The aim is to find, among 15 crystals that contain copper, a crystal with a Debye temperature of 225.3 K, to within 7.0 K. Each candidate is calculated in turn with EAM in LAMMPS.

The mean atomic mass is already known for each candidate, as listed below.

```
candidate      structure  mean atomic mass (u)
Cu3Au5            I4/mmm                   147
CoCuPd             P-3m1                    76
Cu3Pd         Cu3Au type                    74
Co4NiCu5Pt2         Pmm2                    84
CoNi4Cu2Pt          P3m1                    77
Co2NiCu             R-3m                    60
Co2CuAg            P-6m2                    72
Al7Co2Ni2Cu4        P3m1                    45
CoCu3               C2/m                    62
Fe2CoCu             Cmmm                    59
Cu2AgPt             Pmm2                   108
CoNiCu2            I-4m2                    61
Fe2Ni4CuPt          P2/m                    76
CoNiCu              Imm2                    60
Cu2AgPt           I4/mmm                   108
```

For crystals that contain copper, earlier results show mean atomic mass and Debye temperature mostly moving in opposite directions: a higher mean atomic mass usually means a lower Debye temperature. I pick candidates accordingly.

I start with CoNiCu, which gives 420.2 K. Above the target, so the next candidate should have a higher mean atomic mass. Cu3Au5, at 147 u, gives 223.7 K. This crystal meets the target, which ends the search after two runs.